### Screening crystals that contain aluminium by formation energy

Among 14 crystals that contain aluminium, we search for one whose formation energy is -1.222 eV/atom within 0.100 eV/atom. The candidates are calculated one by one with SevenNet-0, using SevenNet 0.13.0.

From earlier calculations, the volume per atom of each candidate is already known. The values are listed below.

| candidate | structure | volume per atom (Å³) |
|---|---|---|
| AlNi | Pmmn | 12.12 |
| Zn2Al3InO8 | R-3m | 10.63 |
| ScAlCu2O4 | P312 | 11.62 |
| ScAlGa2O6 | R3 | 10.16 |
| TiNbAlC | P-3m1 | 14.39 |
| AlInSbN | R3m | 22.04 |
| BaAl4 | I4/mmm | 23.89 |
| Al5Ga | C2/m | 16.73 |
| Zr3HfAl12 | Amm2 | 17.41 |
| AlCu | CsCl type | 13.31 |
| Al2In2SbAs2P | Pmm2 | 27.05 |
| Al3NiCuIr | Cmcm | 13.51 |
| Sc2TiAlO6 | Fm-3m | 10.53 |
| ZnAl2SiO6 | P4/mmm | 9.73 |

For crystals that contain aluminium, earlier calculations show that the formation energy is mostly higher where the volume per atom is larger. We made use of this trend when choosing candidates.

The first candidate is TiNbAlC, and its formation energy comes out as -0.679 eV/atom. Too high, so we move to a smaller volume per atom. The candidate AlNi has 12.12 Å³ and gives -0.645 eV/atom. Against expectation, AlNi took us further from the target. The volume per atom is clearly not the only factor, so we keep searching. Since the value is too high, the next choice is ZnAl2SiO6, with a smaller volume per atom of 9.73 Å³. Its result is -1.266 eV/atom. That matches the target of -1.222 eV/atom, and the search stops after three runs.